**Zn5Se2S3 (Cm): finding the strain along [001] under uniaxial stress that gives a wanted mean nearest-neighbour distance**

The question is which strain along [001] under uniaxial stress gives Zn5Se2S3 (Cm) a mean nearest-neighbour distance of 2.366 Å, within 0.001 Å. It was answered by calculations with r2SCAN in VASP. Calculations are available only at the following settings: 0, +1, +2 and +3 %.

Starting from 0 %, the first result is 2.356 Å. The value so far is too low. Since stretching a crystal usually moves its atoms apart, the next setting to try is +2 %, which gives 2.365 Å. That is close enough to the target of 2.366 Å, and the search ends.